Which pressure gives La2AlGaO6 (R-3) a volume per atom of 11.35 Å³, within 0.05 Å³? Runs with PBE in VASP settle it. The search is limited to 0, 5, 10, 15 and 20 GPa, as runs at other settings are not possible.

The search starts at 0 GPa, with a result of 11.66 Å³. The current value is too high. It is known that pressure lowers the volume per atom. This points to 10 GPa, and the run there gives 11.07 Å³. The last two results, joined by a straight line, hit the target at about 5.3 GPa. A run at 5 GPa, the nearest setting, gives 11.34 Å³. This meets the target of 11.35 Å³ within the tolerance, and the search ends after three runs.